On the biaxial strain in the (111) plane at which PbTe (rock salt) attains a set band gap

Target: a band gap of 0.502 eV for PbTe (rock salt), within 0.020 eV, reached by adjusting the biaxial strain in the (111) plane. Each run is a PBE calculation in GPAW 26.7.0. A separate LDA relaxation preceded these calculations. Calculations are possible at 0, +0.8, +1.6 and +2.4 % and at no other setting.

The first run is made at +2.4 %. Result: 0.408 eV. The result from the first run, made at one end of the settings, is too low. The search is thus confined to one side, and +0.8 % follows. The value obtained is 0.610 eV.

A straight line through the two latest results meets the target at about +1.66 %. The setting +1.6 % is taken as nearest and gives 0.509 eV. This is within the tolerance of the target, and the search ends.